### Among crystals that contain cadmium: finding a crystal with a given formation energy

Among 13 crystals that contain cadmium, we looked for one with a formation energy of −0.24 eV/atom, within 0.04 eV/atom. The formation energy was calculated with PBE+D3(BJ) in CP2K 2026.2, candidate by candidate. The mean atomic mass did not need calculating. It was known for all candidates, as follows.

| candidate | structure | mean atomic mass (u) |
|---|---|---|
| Zn3CdTeSe2S | Cmm2 | 78 |
| In2CdSe4 | I-4m2 | 94 |
| CdSiAs2 | R3m | 73 |
| MgZn3CdO5 | Cm | 41 |
| HgCdTe2 | R3m | 142 |
| CdPbO2 | P2_1/m | 88 |
| Cd2SbCl | R3m | 96 |
| Cd6SeS5 | P-4m2 | 76 |
| ZnCdTeSe | R3m | 96 |
| Zn5CdO6 | Amm2 | 45 |
| MgCd4O5 | R3m | 55 |
| Cd3Te2Se | Cm | 112 |
| CdSe | rock salt | 96 |

Earlier results for crystals that contain cadmium showed a pattern. Those with a higher mean atomic mass mostly had a higher formation energy. This guided the choice.

Zn3CdTeSe2S was calculated first. The formation energy was −0.61 eV/atom.

The value fell short, so we moved to a higher mean atomic mass. Cd2SbCl, at 96 u, gave −0.30 eV/atom.

Too low. The next candidate needed a higher mean atomic mass. Cd3Te2Se had 112 u and gave −0.40 eV/atom.

Cd3Te2Se moved the result away from the target, contrary to the rule. Other things besides mean atomic mass mattered. The search went on. Since the result falls short of the target, the next candidate is chosen with a higher mean atomic mass. This is HgCdTe2, with a mean atomic mass of 142 u, and its calculation yields −0.22 eV/atom.

This crystal met the target of −0.24 eV/atom. The search ended.